A screen of crystals of space group P4/mmm that contain carbon for a chosen Fermi velocity

The task is to find, among 13 crystals of space group P4/mmm that contain carbon, a crystal whose Fermi velocity is 4.429 ×10⁵ m/s, within 0.100 ×10⁵ m/s. Each candidate is calculated in turn with PBE as implemented in FLEUR MaX-R8.1. All structures used here were relaxed beforehand with PBEsol. The table below lists the known mean atomic mass of every candidate.

```
candidate  mean atomic mass (u)
ZrTaC2                    74.05
TiTaC2                    63.21
ZrNbC2                    52.04
ZrAlC2                    35.56
TaWCN                     97.70
ZrMoCN                    53.30
TiVC2                     30.71
ZrTiC2                    40.78
ZrVC2                     41.55
HfNbCN                    74.35
HfNbC2                    73.85
ZrNbCN                    52.54
TiVCN                     31.21
```

In crystals of space group P4/mmm that contain carbon, as earlier results show, those with a higher mean atomic mass mostly also have a higher Fermi velocity. The search is directed accordingly. Starting with ZrTaC2, we obtain a Fermi velocity of 7.534 ×10⁵ m/s. Because this is too high, the search moves to TiVC2, a crystal with a lower mean atomic mass of 30.71 u. Its result is 4.423 ×10⁵ m/s. This crystal matches the target of 4.429 ×10⁵ m/s within the tolerance and is the one that was looked for.